We look for the biaxial strain in the (0001) plane that brings the volume per atom of ZrSnO3 (R3m) to 14.55 Å³, allowing a deviation of 0.01 Å³. Each run uses r2SCAN in the unnamed code. Calculations can only be carried out at the following settings: -1, -0.5, 0, +0.5 and +1 %.

The first run, at +1 %, gives 14.82 Å³. It is known that stretching a crystal usually gives it more volume. Since the value so far is too high, this points the search toward 0 %, and that setting gives 14.69 Å³. A linear estimate based on the last two runs gives about -1.08 %. Running at the nearest setting, -1 %, yields 14.55 Å³. The search is therefore complete after three runs, with the result within the tolerance.